Our target is a change in volume per atom of -12.8 % for Ge2Sb2Te5 (P-3m1), within 0.4 %. We vary the pressure and calculate each setting with rev-vdW-DF2 in VASP. We restrict the search to 2, 4, 6 and 8 GPa, since these are the only settings at which a run is possible.

We begin at 4 GPa, which gives -7.7 %. That is too high, and one run does not show which way to go, so we try 8 GPa. It gives -12.8 %. This result meets the target within the tolerance, and the search ends.